Using AM05 in VASP 6.6.1, we calculate the minimum direct gap of 10 crystals with the antifluorite structure one after another until one reaches 2.485 eV within 0.090 eV. The table below lists the mean nearest-neighbour distance of each candidate from earlier calculations.

| candidate | mean nearest-neighbour distance (Å) |
|---|---|
| Li2O | 1.998 |
| Mg2C | 2.350 |
| Rb2Se | 3.486 |
| Be2C | 1.868 |
| K2Se | 3.333 |
| K2O | 2.773 |
| Li2Se | 2.594 |
| Na2Se | 2.952 |
| Rb2O | 2.934 |
| Li2S | 2.468 |

For crystals with the antifluorite structure, earlier results link a larger mean nearest-neighbour distance to a smaller minimum direct gap in most cases, which directs the search.

1. The first candidate, Na2Se, gives 2.096 eV.
2. Being below the target, this points to a crystal with a smaller mean nearest-neighbour distance, and K2O, at 2.773 Å, yields 2.426 eV.

This crystal is the one sought, and the search ends.